**Adjusting biaxial strain in the (010) plane to reach a target strain normal to the plane in Cd3TeO6 (P2_1/c)**

A series of PET-MAD-S 1.6 calculations in UPET was undertaken to establish the biaxial strain in the (010) plane at which the strain normal to the plane of Cd3TeO6 (P2_1/c) lies within 0.300 % of -1.532 %. The available settings are limited to -3, -1.5, +1.5 and +3 %, and calculations at intermediate values are not possible.

The initial run was made at -1.5 % and produced 1.386 %.

It is established that a crystal that is stretched in a plane usually gets thinner across it. Given that the value so far is too high, the next setting to examine is +1.5 %, and its result is -1.344 %. This value agrees with the target of -1.532 % within the tolerance, and the search ends here.